Task: find which of 11 crystals that contain zirconium has a longitudinal speed of sound of 7.498 km/s, within 0.100 km/s. Longitudinal speed of sound is calculated one candidate at a time with SevenNet-l3i5 in SevenNet. Earlier calculations give the volume per atom for each candidate:

| candidate | structure | volume per atom (Å³) |
|---|---|---|
| ZrHfAlN3 | P3m1 | 10.91 |
| Mg4ZrSiO8 | C2/m | 11.12 |
| SrCaZr2O6 | Pmm2 | 14.87 |
| ZrTi2VN4 | C2/m | 10.06 |
| BaZr2PbO6 | Amm2 | 15.34 |
| Zr4Ti4Ag3Hg | I4mm | 19.69 |
| Sr3ZrTi2O9 | P-3m1 | 13.07 |
| Zr2V2C3N | R-3m | 10.93 |
| Ba3Zr2SnO9 | P-3m1 | 15.14 |
| Zr3Hf2S10 | C2/m | 19.71 |
| RbLaZr2O6 | P4/mmm | 14.73 |

Earlier results for crystals that contain zirconium show that those with a larger volume per atom mostly have a lower longitudinal speed of sound. This guides the choice of the next candidate.

Ba3Zr2SnO9 is calculated first and gives 6.508 km/s.

Sr3ZrTi2O9 follows, chosen for its smaller volume per atom of 13.07 Å³. Result: 7.441 km/s.

That meets the target within the tolerance. This crystal is the one sought, and the search ends here.